## The strain along [110] under uniaxial stress at which Al (fcc) reaches a given volume per atom

To find the strain along [110] under uniaxial stress at which Al (fcc) has a volume per atom of 16.257 Å³ (within 0.009 Å³), calculations were run with revPBE using SIESTA 5.4.2. The settings covered by the runs are -1, -0.5, 0, +0.5 and +1 %. No other settings can be checked with this data.

A first run is made at 0 %. It gives 16.345 Å³. We know that stretching a crystal usually gives it more volume. With the value so far too high, the next run is placed at -0.5 %. It gives 16.297 Å³. The last two runs define a straight line that meets the target at about -0.92 %. The nearest setting available is -1 %, where the calculation gives 16.257 Å³. This meets the target of 16.257 Å³ within the tolerance. The search took three runs in total.